### Screening films with (100) faces for a given ionisation energy

This brief looks among 10 films with (100) faces for one with an ionisation energy of 3.32 eV, with a tolerance of 0.20 eV. Runs use PBE+D3 in SIESTA, one candidate at a time. For each candidate, the mean nearest-neighbour distance is already known from earlier calculations:

```json
[
  {"candidate": "ZnSnO3(100)", "crystal structure": "C2/m", "film": "6.3 Å", "mean nearest-neighbour distance (Å)": 1.984},
  {"candidate": "SnO2(100)", "crystal structure": "–", "film": "11 Å, O at the surface", "mean nearest-neighbour distance (Å)": 2.080},
  {"candidate": "AgP2(100)", "crystal structure": "P2_1/c", "film": "11.3 Å", "mean nearest-neighbour distance (Å)": 2.296},
  {"candidate": "AlGa4As4P(100)", "crystal structure": "I-4m2", "film": "8.0 Å", "mean nearest-neighbour distance (Å)": 2.446},
  {"candidate": "SiGeO4(100)", "crystal structure": "Cmmm", "film": "12.3 Å", "mean nearest-neighbour distance (Å)": 1.792},
  {"candidate": "MgPbO2(100)", "crystal structure": "P4/nmm", "film": "9.6 Å", "mean nearest-neighbour distance (Å)": 2.128},
  {"candidate": "CdSO4(100)", "crystal structure": "Pmn2_1", "film": "6.6 Å", "mean nearest-neighbour distance (Å)": 1.635},
  {"candidate": "LaSbO4(100)", "crystal structure": "Pbcn", "film": "8.1 Å", "mean nearest-neighbour distance (Å)": 2.068},
  {"candidate": "CaHgF4(100)", "crystal structure": "Cmmm", "film": "10.9 Å", "mean nearest-neighbour distance (Å)": 2.264},
  {"candidate": "NaZnP(100)", "crystal structure": "P4/nmm", "film": "8.0 Å", "mean nearest-neighbour distance (Å)": 2.569}
]
```

Within films with (100) faces, earlier results link a larger mean nearest-neighbour distance to a lower ionisation energy in most cases. I let this steer the search.

1. First, CdSO4(100): 7.43 eV.
2. Above the target, so the next candidate should have a larger mean nearest-neighbour distance. AgP2(100), at 2.296 Å, gives 3.76 eV.
3. From a straight line through the two latest results, the target lies near a mean nearest-neighbour distance of 2.375 Å. AlGa4As4P(100), with 2.446 Å, is closest and gives 4.96 eV.
4. The result of AlGa4As4P(100) moved away from the target, against the rule of thumb, so the mean nearest-neighbour distance is not all that counts. Since that is too high, we choose NaZnP(100), with a larger mean nearest-neighbour distance of 2.569 Å, and obtain 3.36 eV.

The result is close enough to 3.32 eV. I take this crystal as the answer.